## Finding the right pressure for a chosen lattice parameter a in HfNbO4 (P-4m2)

At which pressure does the lattice parameter a of HfNbO4 (P-4m2) reach 3.573 Å, give or take 0.002 Å? Calculations with PET-OMat-S in UPET can answer that. The possible settings are 0, 1.5, 3 and 6 GPa. Runs at other values are not an option.

A first calculation at 0 GPa yields 3.591 Å.

The value so far is too high. Since pressure usually shortens the lattice parameters, the next setting to try is 3 GPa, which gives 3.574 Å.

This meets the target of 3.573 Å within the tolerance, so no further runs are needed. In all, the search took two runs.